Which strain along [0001] under uniaxial stress gives CoPd (R-3m) a mean nearest-neighbour distance of 2.6252 Å, to a tolerance of 0.0020 Å? Runs with PBEsol in Quantum ESPRESSO 7.5 settle the question. Results can be obtained at -1, 0, +1 and +2 % and at no other setting.

A first run at 0 % gives 2.6092 Å.

The value so far is too low. Since stretching a crystal usually moves its atoms apart, the next setting is +1 %, which gives 2.6243 Å. This falls within the tolerance of the target, so the search ends.